Problem: which of 14 crystals of space group P-43m that contain arsenic has an elastic constant C44 of 36.80 GPa within 2.00 GPa? The elastic constant C44 is calculated one candidate at a time with PET-OMAD-S in UPET.

The formation energy of each candidate is known from earlier calculations and is listed below.

| candidate | formation energy (eV/atom) |
|---|---|
| Al4SbAs3 | -0.33 |
| Ga4SbAs3 | -0.25 |
| Al4Sb3As | -0.18 |
| Al4AsP3 | -0.53 |
| Mg3Cu3As4 | -0.13 |
| GaAl3As4 | -0.40 |
| Cu3AsSe4 | -0.12 |
| Al4As3P | -0.46 |
| Al3InAs4 | -0.36 |
| Ga3InAs4 | -0.27 |
| Mg3Sb2As4 | -0.10 |
| GaIn3As4 | -0.21 |
| Si3As4 | -0.02 |
| In4AsP3 | -0.20 |

In earlier results for crystals of space group P-43m that contain arsenic, the elastic constant C44 mostly falls as the formation energy rises: a higher formation energy goes with a lower elastic constant C44. The candidates are chosen accordingly. The first candidate is Al4AsP3, with an elastic constant C44 of 53.06 GPa. Since the value lies above the target, Al3InAs4 is chosen for its higher formation energy of -0.36 eV/atom. It yields 42.46 GPa. From a straight line through the two latest results, the formation energy sought is about -0.27 eV/atom, so Ga3InAs4, whose formation energy of -0.27 eV/atom is nearest among those remaining, is calculated next. It gives 43.13 GPa. Deviation: the result for Ga3InAs4 lies further from the target, although its formation energy suggested otherwise. The formation energy is not decisive by itself. The search is continued. Since the value lies above the target, GaIn3As4 is chosen for its higher formation energy of -0.21 eV/atom. It yields 35.79 GPa. The tolerance is met, and this crystal is the one looked for. The search took four runs.